The aim of this series of runs is to find the share of P replaced by Sb at which the lattice parameter c of AlInAsP (P3m1) reaches 7.04 Å, within 0.02 Å. Each run is a PBE calculation in VASP. Calculations in this data set can be run only at 0, 33.3, 66.7 and 100 %, and no intermediate settings are available.

The first run, at 0 %, gives 6.81 Å. The search began at one end of the settings, where the result turned out too low. Only one direction was left open after that, and the following run, at 33.3 %, gave 6.92 Å. A linear estimate from the last two runs places the target near 70 %, so the next run is made at the nearest available setting, 66.7 %. It yields 7.04 Å. The result falls within the tolerance around the target 7.04 Å, which ended the search after three runs.